For 9 crystals that contain lanthanum, the bulk modulus is calculated with PBE in the unnamed plane-wave code, candidate by candidate, until one reaches 92.9 GPa within 4.0 GPa. For each candidate, the formation energy is already known from earlier calculations:

| candidate | formation energy (eV/atom) |
|---|---|
| LaY (P3m1) | 0.01 |
| LaC2 (I4/mmm) | −0.25 |
| LaAl3Pt (I4mm) | −0.86 |
| La2Ge (P6_3/mmc) | −0.55 |
| LaScAl2O6 (P-3m1) | −3.07 |
| LaScSi2O7 (C2) | −3.16 |
| KLaSn2O6 (P4/mmm) | −2.08 |
| LaSc2GaO6 (R3) | −3.03 |
| LaMgGa (P-62m) | −0.49 |

The choice of candidate follows a trend from earlier results for crystals that contain lanthanum: where the formation energy is higher, the bulk modulus is mostly lower.

The first candidate is KLaSn2O6, with a bulk modulus of 141.8 GPa. The result lies above the target. Next is LaAl3Pt, whose formation energy of −0.86 eV/atom is higher, and the calculation gives 91.8 GPa. This crystal meets the target of 92.9 GPa, found after two runs.